## Searching crystals with the cubic perovskite structure for a wanted density

The task was to find a crystal with a density of 3.30 g/cm³, within 0.20 g/cm³, among 8 crystals with the cubic perovskite structure. Calculations used PBEsol in GPAW, one crystal after another. The table below lists the known mean atomic mass of each candidate.

| candidate | mean atomic mass (u) |
|---|---|
| NaAlO3 | 20 |
| BaPbO3 | 79 |
| PbZrO3 | 69 |
| KAlO3 | 23 |
| SrNbO3 | 46 |
| SrFeO3 | 38 |
| CsSnI3 | 126 |
| BaTaO3 | 73 |

We relied on a trend seen in crystals with the cubic perovskite structure. Where the mean atomic mass was higher, the density was mostly higher too. The next candidate was picked on that basis.

A first calculation on SrFeO3 gave a density of 5.83 g/cm³.

Above the target. A crystal with a lower mean atomic mass was needed. We took NaAlO3 (20 u), which gave 3.18 g/cm³.

This crystal met the target of 3.30 g/cm³. The search ended.